# A survey of crystals of space group P6/mmm for a chosen mean nearest-neighbour distance

Calculations with SIESTA at the WC level are applied to 10 crystals of space group P6/mmm, one at a time, to find a crystal whose mean nearest-neighbour distance is 2.7585 Å within 0.0300 Å.

For all candidates the mean atomic mass is available in advance, as the following table shows.

```
candidate  mean atomic mass (u)
LaZn3C2                   59.85
ZrNbB4                    37.90
ScZn3C2                   44.19
YZn3C2                    51.51
LuB2                      65.53
LaFe3Sn2                  90.64
LaOs3Si2                 127.63
MgCu2                     50.47
HfTiB4                    44.93
SrPd5                    103.29
```

The choice of candidates was guided by earlier results for crystals of space group P6/mmm, in which a higher mean atomic mass is mostly accompanied by a larger mean nearest-neighbour distance.

Calculated first, MgCu2 has a mean nearest-neighbour distance of 2.5269 Å.

As the result falls short of the target, the search turns to a crystal with a higher mean atomic mass, namely LaFe3Sn2 (90.64 u), and obtains 2.7400 Å.

This crystal is therefore the one that was sought, and the search ended there.